## In search of the right biaxial strain in the (001) plane: the density of TaTe2 (C2/m)

Calculations with PBE+D3(BJ), performed in VASP 6.6.1, are used to locate the biaxial strain in the (001) plane at which TaTe2 (C2/m) has a density of 9.21 g/cm³, within 0.02 g/cm³. Calculations are available only at the following settings: 0, +0.8, +1.6 and +2.4 %.

A first calculation at 0 % yields 9.58 g/cm³. It is well established that stretching a crystal usually lowers its density. As the current result was too high, the setting +0.8 % was the sensible next choice, and it returned 9.45 g/cm³.

The two latest results, joined by a straight line, suggest about +2.28 %. At +2.4 %, the closest available value, the calculation gives 9.20 g/cm³. That is close enough to the target of 9.21 g/cm³, so the search stops after three runs.